The aim is to find the biaxial strain in the (11-20) plane that brings the volume per atom of Si2Ge3Sn3 (P3m1) to 26.6 Å³ within 0.1 Å³, using PBEsol calculations performed in VASP 6.6.1. The available runs are restricted to the settings -1, -0.5, 0, +0.5 and +1 %.

At 0 %, the first run yields 26.2 Å³. As the current value is too low and stretching a crystal usually gives it more volume, the search moves to +1 %. The result there is 26.6 Å³. With this result the target of 26.6 Å³ is met within the tolerance, and the search ends.